Adjusting pressure to reach a target volume per atom in NbTe2 (C2/m)

Target for this series: a volume per atom of 23.8 Å³ for NbTe2 (C2/m), within 0.1 Å³, by adjusting the pressure. Calculations are done with PBE+D3(BJ) in the unnamed code. It should be recorded that runs were possible at 0, 1.5, 3 and 6 GPa and at no other settings.

A first calculation was made at 0 GPa. It gave 25.0 Å³.

Given that pressure lowers the volume per atom, a value that is too high indicates on which side the next setting should lie. Accordingly, 1.5 GPa was chosen and gave 24.4 Å³.

A straight line through the last two runs reaches the target at about 3.0 GPa. The nearest available setting, 3 GPa, gave 23.8 Å³.

The target is thus met within the tolerance, and the search concludes.